Goal: find which of 9 crystals with the Heusler structure has a degree of spin polarisation near the Fermi level of 94.97 %, within 3.00 %. We calculate the degree of spin polarisation near the Fermi level one candidate at a time with LDA in Quantum ESPRESSO.

For each candidate, the mean nearest-neighbour distance is already known from earlier calculations. The table collects these values.

| candidate | mean nearest-neighbour distance (Å) |
|---|---|
| MnCrGe2 | 2.51 |
| MnFe2Si | 2.37 |
| VMn2Al | 2.46 |
| FeCo2Si | 2.38 |
| MnFe2Ge | 2.41 |
| MnCo2Si | 2.38 |
| AlCo2Ru | 2.47 |
| Co2RuSi | 2.44 |
| VAlCo2 | 2.43 |

The choice follows a trend from earlier results: in crystals with the Heusler structure, the mean nearest-neighbour distance and degree of spin polarisation near the Fermi level mostly move in opposite directions, so a larger mean nearest-neighbour distance points to a lower degree of spin polarisation near the Fermi level. We begin the search at VAlCo2, which yields 29.46 %. Too low. We pick MnFe2Si with a smaller mean nearest-neighbour distance of 2.37 Å and obtain 95.20 %. The result meets the target of 94.97 %, so this crystal is the answer.